Calculations with ABINIT 10.8.3, using PBE, are performed candidate by candidate in order to find which of 10 crystals that contain carbon has a net spin moment per atom of 0.392 μB, within 0.020 μB.

From earlier work, the density of states near the Fermi level is available for each of the candidates, and is collected in the following table.

| candidate | structure | DOS within 0.2 eV of the Fermi level (states/eV per atom) |
|---|---|---|
| Co3SnC | Pm-3m | 0.768 |
| CoBC | P-6m2 | 1.045 |
| Rb4CoAuC4 | P-3m1 | 0.465 |
| CrInCN | P4/mmm | 0.500 |
| LiMnC2O6 | R32 | 0.476 |
| Mn3AlC | Pm-3m | 0.761 |
| Mn3GaC | Pm-3m | 0.779 |
| Mn3InC | Pm-3m | 1.056 |
| ZnCo3C | Pm-3m | 0.767 |
| LiVC2O6 | R32 | 0.472 |

In earlier results for crystals that contain carbon, the densities of states near the Fermi level and net spin moments per atom have mostly risen together, a higher density of states near the Fermi level usually meaning a larger net spin moment per atom. The selection follows this pattern. The calculation for Rb4CoAuC4, the first candidate, yields 0.031 μB. As the result falls short of the target, the next candidate should have a higher density of states near the Fermi level. Mn3AlC, with 0.761 states/eV per atom, yields 0.780 μB. Being too high, the result points towards a lower density of states near the Fermi level. The choice falls on CrInCN (0.500 states/eV per atom), which gives 0.610 μB. The next candidate, LiVC2O6, has a lower density of states near the Fermi level, namely 0.472 states/eV per atom, since the last result was too high. Its value is 0.200 μB. To raise the result, a candidate with a higher density of states near the Fermi level is needed, and LiMnC2O6 (0.476 states/eV per atom) is calculated next, giving 0.400 μB. This is the crystal that was sought, and the search ends after five runs.